The question is which of 14 crystals of two elements has a volume per atom of 16.2 Å³, within 0.7 Å³. The volume per atom is calculated with PBE in VASP, one candidate at a time.

The table lists the known mean atomic mass for each candidate.

```
candidate             mean atomic mass (u)
Pt2Ir (antifluorite)                 194.1
Si4B (Fmmm)                           24.6
Al3H (P6_3/mmc)                       20.5
Cd2P3 (R-3c)                          63.5
BAs (WC type)                         42.9
CuH2 (P4/mbm)                         21.9
AsTe2 (C2/m)                         110.0
Ga3Ir2 (Pm-3m)                       118.7
InSb (Cmcm)                          118.3
InSe (P-6m2)                          96.9
Ga2As3 (I4/mmm)                       72.8
SiO2 (Imm2)                           20.0
Mg3O (I4/mmm)                         22.2
TlRh2 (CdI2 type)                    136.7
```

Among crystals of two elements, a higher mean atomic mass mostly goes with a larger volume per atom, at least in earlier results. That is a useful guide here. A first run on Ga2As3 yields 27.4 Å³. To bring the value down, SiO2 is next, as its mean atomic mass is lower (20.0 u). The result is 16.6 Å³. With that, the search is over, since this crystal meets the target within tolerance.